### Which of the crystals of three elements has the wanted volume per atom

We seek, among 11 crystals of three elements, a crystal with a volume per atom of 19.521 Å³. A deviation of 0.500 Å³ is accepted. Each candidate is calculated separately with PBE, using SIESTA 5.4.2. The mean atomic mass requires no new calculation. The table shows it for every candidate.

| candidate | structure | mean atomic mass (u) |
|---|---|---|
| Ga2Ru3Sb2 | C2/m | 98 |
| Zn2Al3Ni5 | P4/mmm | 51 |
| Li3PO4 | I4/mmm | 14 |
| Hf3GeO8 | P-4m2 | 61 |
| Mn3SnO | P-4m2 | 60 |
| TaWSi4 | F222 | 80 |
| VSiGe | F222 | 51 |
| K3NaAg8 | P3m1 | 84 |
| YGaN2 | P-6m2 | 47 |
| LaMg2Ge2 | P-3m1 | 67 |
| CuAgSn | I4mm | 97 |

Earlier results suggest a rule that holds for crystals of three elements. Where the mean atomic mass is higher, the volume per atom is mostly larger as well. We follow this rule in choosing candidates. First, CuAgSn is calculated. Its volume per atom is 18.198 Å³. The value is too low. A higher mean atomic mass is called for, so Ga2Ru3Sb2 comes next (98 u). The result is 19.346 Å³. This crystal meets the requirement, and the search ends.